# Finding a crystal with the wanted mean nearest-neighbour distance among crystals that contain oxygen

Among 9 crystals that contain oxygen, I wanted one with a mean nearest-neighbour distance of 2.1597 Å, to within 0.0100 Å. The mean nearest-neighbour distance was calculated with MACE-MPA-0 in MACE 0.3.16 for one candidate at a time.

This table gives the mean atomic mass of each candidate, known before the search.

| candidate | structure | mean atomic mass (u) |
|---|---|---|
| Li4SiO4 | P-1 | 13 |
| BaSc2HfO6 | P4/mmm | 50 |
| BiO2 | fluorite | 80 |
| HfTiSn2O6 | I4mm | 56 |
| ZrHgCO | P3m1 | 80 |
| TaNb5O15 | P1 | 42 |
| HfTiPb2O6 | R3m | 74 |
| TaInSn2O6 | P4/mmm | 63 |
| SrHfO3 | cubic perovskite | 63 |

Among crystals that contain oxygen, a higher mean atomic mass has mostly gone with a larger mean nearest-neighbour distance in earlier results, so I let that guide which candidate to try.

For HfTiSn2O6, the first one I calculated, the mean nearest-neighbour distance is 2.0189 Å. To bring the value up I chose BiO2, with a higher mean atomic mass (80 u). It gives 2.4033 Å. Since the result is above the target, I picked TaInSn2O6, with a lower mean atomic mass of 63 u. Its result is 2.1631 Å. That matches the target of 2.1597 Å within the tolerance, so this crystal is the one, found after three runs.